Goal for TaNO (P2_1/c): find the strain along [100] under uniaxial stress at which its volume per atom reaches 11.05 Å³, within 0.01 Å³. We calculate this with SevenNet-l3i5 in SevenNet. The available settings are limited to 0, +1, +2 and +3 %, and the answer must be sought among these.

The first run, at 0 %, gives 10.91 Å³.
+1 % is the next setting to try, since the current value is too low and stretching a crystal usually gives it more volume. It comes out at 10.96 Å³.
From a straight line through the two latest results, the target should be near +2.8 %. At +3 %, the closest option, the result is 11.04 Å³.
Close enough to 11.05 Å³, so we're done.